**Biaxial strain in the (001) plane and the band gap of B4PN3 (Cm)**

Target: a band gap of 1.66 eV (within 0.03 eV) for B4PN3 (Cm). The biaxial strain in the (001) plane is varied and each setting is calculated with PBE in CP2K. Calculations are available only at -1.5, -0.75, 0, +0.75 and +1.5 %.

The first run, at 0 %, gives 1.57 eV.

This is too low, and one run does not show which way to go, so a second run is made at +0.75 %. It gives 1.72 eV.

Between the neighbouring settings 0 % and +0.75 %, the result crosses the target of 1.66 eV, but both values miss the tolerance. Closest is +0.75 %, giving 1.72 eV. A straight line through the two results meets the target at roughly +0.45 %.